# Biaxial strain in the (0001) plane required for a target mean nearest-neighbour distance in In2SeS (P-3m1)

The question considered is which biaxial strain in the (0001) plane brings the mean nearest-neighbour distance of In2SeS (P-3m1) to 2.565 Å, with a tolerance of 0.002 Å. It is answered by PBE+D3(BJ) calculations in GPAW 26.7.0. Results exist for the settings -4.5, -3, -1.5 and 0 % only. Intermediate settings were not computed.

The run at -4.5 %, the first of the series, gives 2.555 Å. As stretching a crystal usually moves its atoms apart, and the value obtained so far was too low, the search continued with -1.5 %. The result was 2.579 Å. A straight line through the last two runs reaches the target at about -3.3 %. The nearest available setting is -3 %, which gives 2.566 Å. With this result the target of 2.565 Å is met within the tolerance, and the search ends.